Finding the share of Se replaced by O that gives Sn3Se4S2 (single layer) a target lattice parameter b

Calculations with PET-OMat-S, done in UPET, are used to find the share of Se replaced by O at which the lattice parameter b of Sn3Se4S2 (single layer) comes to 11.390 Å, within a tolerance of 0.070 Å. For reference, the available settings are 0, 25, 50, 75 and 100 %, and no others.

We begin at 100 %, which gives 10.067 Å. Since the first run already used the outermost setting and fell short, only one side of the range is left to try. With 75 %, the value comes out at 10.413 Å. From the last two runs, a linear estimate gives roughly 4 %. The next run is at 0 %, the nearest available setting, with a result of 11.429 Å. The result meets the target within the tolerance, which ends the search after three runs.